Which of the crystals of space group P-31m that contain oxygen reaches a given elastic constant C44

To find a crystal with an elastic constant C44 of 35 GPa, within 1 GPa, candidates from a set of 12 crystals of space group P-31m that contain oxygen are calculated one by one. The calculations use PBEsol in VASP. Listed below is the mean nearest-neighbour distance for each candidate, known from calculations carried out earlier.

```
candidate  mean nearest-neighbour distance (Å)
La2MoO6                                  2.039
BaSb2O6                                  2.085
SrNi2O6                                  1.901
CdP2O6                                   1.774
Tl2MoO6                                  1.998
CaTa2O6                                  2.034
Al2MoO6                                  1.900
NiAs2O6                                  1.875
SrPd2O6                                  2.014
Ta2PbO6                                  2.053
PbSb2O6                                  2.070
GaSiO3                                   1.809
```

Within crystals of space group P-31m that contain oxygen, previous results show an opposite trend between the two properties: as the mean nearest-neighbour distance increases, the elastic constant C44 mostly decreases. The next candidate is chosen with this in mind.

1. The search starts with Tl2MoO6, whose elastic constant C44 turns out to be 53 GPa.
2. Too high, so the next choice is La2MoO6, whose mean nearest-neighbour distance is larger (2.039 Å). The result is 56 GPa.
3. With La2MoO6, the result went the wrong way. This shows that the mean nearest-neighbour distance is not the only factor, and the search continues from here. To bring the result down, the search picks a crystal with a larger mean nearest-neighbour distance: BaSb2O6 (2.085 Å). It gives 35 GPa.

With this result the search is complete. It took three runs in total.